Matching a required volume per atom within crystals that contain fluorine

The task is to find, among 11 crystals that contain fluorine, one whose volume per atom equals 11.04 Å³ within 0.50 Å³. Each candidate is calculated in turn with GPAW 26.7.0 at the PBE level. For each candidate, the mean atomic mass is available in advance, as shown below.

| candidate | structure | mean atomic mass (u) |
|---|---|---|
| K2SnF6 | P-3m1 | 34.5 |
| CaPbF4 | R-3m | 53.9 |
| CaMgF4 | Cmc2_1 | 23.4 |
| CsTlF3 | cubic perovskite | 78.9 |
| InHClF | Pmmm | 42.6 |
| BaBIF4 | F-43m | 50.1 |
| Na4Br3F | Pm-3m | 43.8 |
| FeCoCl2F2 | Cmmm | 37.3 |
| Cd2ClOF | Cmme | 59.1 |
| AlF3 | R-3c | 21.0 |
| Pb2SbF | P4/mmm | 138.8 |

In earlier results for crystals that contain fluorine, the mean atomic mass and the volume per atom mostly rise together: a higher mean atomic mass is accompanied by a larger volume per atom. The choice of candidates follows this trend.

The first crystal calculated is K2SnF6, with a volume per atom of 16.50 Å³.

The value exceeds the target. Next, AlF3 is chosen for its lower mean atomic mass (21.0 u), and 11.39 Å³ is obtained.

The crystal looked for is thus identified, its result matching the target of 11.04 Å³.